We are looking for a crystal among 14 single layers that contain sulfur whose minimum direct gap is 1.9 eV, give or take 0.1 eV. Each candidate is calculated separately with WC in SIESTA. Here are the mean nearest-neighbour distances of the candidates, all from earlier calculations.

<table>
<tr><th>candidate</th><th>mean nearest-neighbour distance (Å)</th></tr>
<tr><td>PtS2</td><td>2.40</td></tr>
<tr><td>Mo2TeS3</td><td>2.46</td></tr>
<tr><td>ZrSn3S8</td><td>2.58</td></tr>
<tr><td>W2Se3S</td><td>2.48</td></tr>
<tr><td>BiSbS3</td><td>2.75</td></tr>
<tr><td>W2TeS3</td><td>2.46</td></tr>
<tr><td>ZrHfSe2S2</td><td>2.58</td></tr>
<tr><td>TiSeS</td><td>2.48</td></tr>
<tr><td>GaTlSeS</td><td>2.56</td></tr>
<tr><td>MoSeS</td><td>2.46</td></tr>
<tr><td>TiSn3S8</td><td>2.53</td></tr>
<tr><td>Sn2Se3S</td><td>2.67</td></tr>
<tr><td>Ga4TeSeS2</td><td>2.42</td></tr>
<tr><td>HfSn3S8</td><td>2.58</td></tr>
</table>

Within single layers that contain sulfur, earlier results link the two properties. Crystals with a larger mean nearest-neighbour distance mostly have a smaller minimum direct gap, and we pick the next candidate with this in mind.

We start with ZrSn3S8, which gives 1.1 eV. To bring the result up, we choose PtS2, whose mean nearest-neighbour distance of 2.40 Å is smaller. Its result is 1.9 eV. This is the crystal we were looking for, so the search stops here.